# Searching point defects in crystals that contain oxygen for a chosen substitution energy

The task is to find, among 12 point defects in crystals that contain oxygen, one with a substitution energy of 3.61 eV, give or take 0.20 eV. Each candidate is calculated in turn with r2SCAN+D3(BJ)-ATM in the unnamed plane-wave code. The change in volume per atom of every candidate is known from previous calculations. Here they are.

```
candidate,crystal structure,defect,change in volume (%)
Ta2O5,Cmmm,"Y-doped, cell of 28 atoms",2.4
K3NaSe2O8,P-3m1,"Te-doped, cell of 42 atoms",1.7
CaMoO4,I4_1/a,"Ta-doped, cell of 48 atoms",0.0
TiZnO3,R-3,"Ag-doped, cell of 40 atoms",1.7
SrSiO3,cubic perovskite,"Ca-doped, cell of 40 atoms",-0.9
CaO,rock salt,"As-doped, cell of 32 atoms",5.9
SrMoO4,I4_1/a,"Ta-doped, cell of 24 atoms",0.2
Nb2O5,C2/c,"Zr-doped, cell of 28 atoms",2.2
Si3GeO8,Cmmm,"F-doped, cell of 48 atoms",1.8
In2Ge2O7,C2/m,"B-doped, cell of 33 atoms",-3.5
Ca3SnO,Pm-3m,"Ge-doped, cell of 40 atoms",-0.9
CaWO4,I4_1/a,"Ba-doped, cell of 24 atoms",7.3
```

Past calculations on point defects in crystals that contain oxygen point to a trend. A larger change in volume per atom mostly comes with a higher substitution energy. This guides the choice of candidates. The first candidate is Ca-doped SrSiO3. Its substitution energy comes out at −0.36 eV. The result falls short. We turn to a crystal with a larger change in volume per atom: Y-doped Ta2O5, at 2.4 %. Its result is 3.54 eV. It lies within the tolerance, so this is the crystal that was sought. The search took two runs.